### Finding the strain along [001] under uniaxial stress that gives ZnSiAs2 (I-42d) the band gap we want

Which strain along [001] under uniaxial stress gives ZnSiAs2 (I-42d) a band gap of 2.278 eV, to within 0.002 eV? We find out by calculating with B3LYP in VASP 6.6.1. The structures we start from come out of an earlier relaxation with HSE06, not with the method used here. The settings we can actually compute are 0, +1.2, +2.4 and +3.6 %, and that is the full list.

The first run, at 0 %, gives 2.282 eV.

Starting at an end of the range, we get a value that is too high. That leaves one direction to search in. +2.4 % comes next and gives 2.237 eV.

Since 0 % and +2.4 % bracket the target, we go to +1.2 %, between the two, and get 2.278 eV.

That is within the tolerance, so we stop here after three runs.